We want to know at which biaxial strain in the (0001) plane the volume per atom of Ti4CN3 (R-3m) comes to 9.514 Å³, allowing 0.010 Å³ either way. GFN1-xTB calculations in tblite 0.8.0 will tell us. The available runs cover -0.75, 0, +0.75 and +1.5 %, and no other settings.

Starting at 0 %, we obtain 9.357 Å³.

The current value is too low. We know that stretching a crystal usually gives it more volume. That points to +0.75 % as the next setting, and it gives 9.438 Å³.

From a straight line through the last two points, the target should lie near +1.45 %. The closest setting we can use is +1.5 %, and there the result is 9.520 Å³.

This lies within the tolerance of the target, so no further runs are needed.